### Tuning the density of Ta3NbS8 (Pmm2) by biaxial strain in the (010) plane

We want to find the biaxial strain in the (010) plane at which Ta3NbS8 (Pmm2) has a density of 6.63 g/cm³, to within 0.01 g/cm³. The calculations are done with PBE+D3(BJ) in GPAW. No settings other than -1, -0.5, 0, +0.5 and +1 % can be used for a run.

The starting point is 0 %, with a result of 6.73 g/cm³. Known from physics: stretching a crystal usually lowers its density. With the current value too high, the search moves to +1 % and obtains 6.63 g/cm³. With this, the target of 6.63 g/cm³ is met within the tolerance, and the search stops.